Crystals that contain selenium: search for a given Fermi velocity

To find which of 11 crystals that contain selenium reaches a Fermi velocity of 6.8 ×10⁵ m/s within 0.2 ×10⁵ m/s, we ran PBEsol calculations in GPAW, one candidate at a time.

The mean atomic mass was already known for every candidate and is listed below.

| candidate | structure | mean atomic mass (u) |
|---|---|---|
| CoNiSe2 | P-3m1 | 68.89 |
| KVSe2 | R3m | 62.00 |
| Ni2SeO | R-3m | 53.09 |
| NbCrSe2 | P-6m2 | 75.71 |
| BeSnSe2 | R-3m | 71.42 |
| Ni2SeS | R-3m | 57.10 |
| MnZnSe2 | P-3m1 | 69.56 |
| LiVSe2 | R-3m | 53.96 |
| CuSbSe2 | R3m | 85.81 |
| YBiTeSe | R3m | 126.11 |
| HgSnTeSe | Pmm2 | 131.47 |

We used a trend from earlier results for crystals that contain selenium: those with a higher mean atomic mass mostly have a higher Fermi velocity. We started with NbCrSe2, which gave 3.5 ×10⁵ m/s. This was too low, so a crystal with a higher mean atomic mass came next: HgSnTeSe, whose mean atomic mass is 131.47 u. It gave 6.9 ×10⁵ m/s. It was within the tolerance, so this crystal was the one sought and the search stopped.